## Finding the share of S replaced by Te that gives BaS (rock salt) the wanted band gap

Problem: at which share of S replaced by Te does the band gap of BaS (rock salt) reach 3.29 eV, to within 0.04 eV? We answer this with PBE0@PBE calculations in GPAW. Each crystal structure was first relaxed with PBEsol, and the calculations started from these geometries. Keep in mind that calculations are available only at 0, 25, 50, 75 and 100 %, so the answer has to be one of these settings.

At 100 %, the first calculation yields 2.85 eV. A value that is too low at an extreme setting leaves only one direction open. Accordingly, 50 % was examined next, and it gave 3.05 eV. Continuing in the same direction to 25 %, we find 3.31 eV. This is within the tolerance, so the search stops here.